The search concerns 10 crystals of space group P3m1. The aim is to find one with a minimum direct gap of 0.323 eV ± 0.050 eV, calculating the candidates one at a time with PBE+D3(BJ) in GPAW 26.7.0. Earlier calculations give the volume per atom for every candidate. The values are as follows.

| candidate | volume per atom (Å³) |
|---|---|
| ZrSn3Se4S4 | 23.8 |
| Zn2PI | 25.2 |
| AlGaSbAs | 25.7 |
| In8Te2Se5S | 30.2 |
| Mo4TeSeS6 | 18.3 |
| MgCdSeS | 25.3 |
| ZrHfSn2S8 | 22.3 |
| Ga8SeS7 | 22.1 |
| ZrSnSe3S | 24.3 |
| In8Te3Se3S2 | 30.5 |

For crystals of space group P3m1, earlier results indicate that the minimum direct gap is mostly smaller where the volume per atom is larger. This serves as a guide.

The first candidate is In8Te3Se3S2. Its minimum direct gap comes out as 0.160 eV. A value below the target calls for a smaller volume per atom. The choice is In8Te2Se5S, whose volume per atom is 30.2 Å³, and its result is 0.238 eV. This is too low, so a crystal with a smaller volume per atom is next: AlGaSbAs, with 25.7 Å³. It gives 0.310 eV. The search is complete. This crystal is the one that was looked for.